At what pressure does the volume per atom of InBPN (P3m1) reach 12.7 Å³, to within 0.1 Å³? Calculations with PBEsol in VASP 6.6.1 answer the question. Any answer has to come from a short list, since runs are available at 0, 4, 8 and 12 GPa and nowhere in between.

The opening run is made at 0 GPa and returns 13.7 Å³. At this point the value is too high. It is well established that pressure lowers the volume per atom, so 8 GPa is the sensible next step. It gives 13.0 Å³. The linear estimate from the two latest runs is about 11.4 GPa. Running at 12 GPa, the nearest possible setting, gives 12.7 Å³. That is within the tolerance, so the search stops here.